### Finding a crystal with a set lattice thermal conductivity at 300 K among crystals that contain yttrium

Which of 14 crystals that contain yttrium reaches a lattice thermal conductivity at 300 K of 2.5 W/(m K), within 0.2 W/(m K)? We answer this with PET-OMAD-S in UPET, calculating one candidate at a time. Earlier calculations supply these values of the transverse speed of sound for the candidates:

| candidate | transverse speed of sound (km/s) |
|---|---|
| CsYSe2 (R-3m) | 2.16 |
| Y2Sc2InN5 (C2/m) | 4.35 |
| YScAl2N4 (P2/m) | 4.93 |
| YPO4 (I4_1/amd) | 3.91 |
| YNiSb (half-Heusler) | 2.83 |
| KYS2 (R-3m) | 3.01 |
| RbYS2 (R-3m) | 2.69 |
| YTaO4 (C2/c) | 3.16 |
| YScInN3 (P3m1) | 3.92 |
| YScIn2N4 (P2/m) | 3.67 |
| YPtSb (half-Heusler) | 2.33 |
| YSc2In2N5 (R-3m) | 4.14 |
| YSc3InN5 (R3m) | 4.67 |
| YSc2InN4 (R-3m) | 4.38 |

The search draws on a trend from earlier results: crystals that contain yttrium with a higher transverse speed of sound mostly have a higher lattice thermal conductivity at 300 K.

1. For YSc2In2N5, the first candidate, the calculation yields 7.6 W/(m K).
2. Since the value is too high, we move to a lower transverse speed of sound and calculate YNiSb (2.83 km/s), which yields 8.3 W/(m K).
3. The result for YNiSb moves away from the target, against the rule of thumb, so the transverse speed of sound is not all that counts. To bring the value down, the next candidate is CsYSe2, with a lower transverse speed of sound of 2.16 km/s. It gives 2.6 W/(m K).

With this result inside the tolerance, the search is complete.